Among 11 crystals that contain boron, an elastic constant C13 of 119.32 GPa, within 4.00 GPa, is sought. Each candidate is calculated in turn with PET-MAD-S 1.6 in UPET 0.3.1. The table gives the volume per atom of every candidate from earlier calculations.

```
candidate          volume per atom (Å³)
Ga2BSb2As (P3m1)                  23.10
GaB2P3 (P3m1)                     14.25
Al5B2As5P2 (R3m)                  19.63
AlBSbP (P3m1)                     19.52
TaB2 (P6/mmm)                      9.12
Al2InBAs4 (P3m1)                  21.94
Zr3NbB8 (P6/mmm)                  10.02
TaNbB2 (P4/mmm)                   12.29
Li4BN2Cl (P4/mmm)                 17.26
B5PN4 (R3m)                        6.85
AlInB2P4 (R3m)                    16.96
```

For crystals that contain boron, earlier results link a larger volume per atom to a lower elastic constant C13 in most cases. The choice follows this rule.

The first candidate is Al2InBAs4, with an elastic constant C13 of 37.79 GPa.

The result lies below the target, so TaNbB2 is tried next, as its volume per atom is smaller (12.29 Å³). It gives 99.24 GPa.

Drawing a straight line through the two most recent results points to a volume per atom of roughly 9.14 Å³. Among the candidates left, TaB2 lies closest, at 9.12 Å³, and its calculation returned 158.83 GPa.

Following a linear estimate, the target should lie at a volume per atom of about 11.22 Å³. No remaining crystal is closer to this than Zr3NbB8, at 10.02 Å³. Its result is 119.00 GPa.

This is within the tolerance, and the search stops at this crystal after four runs.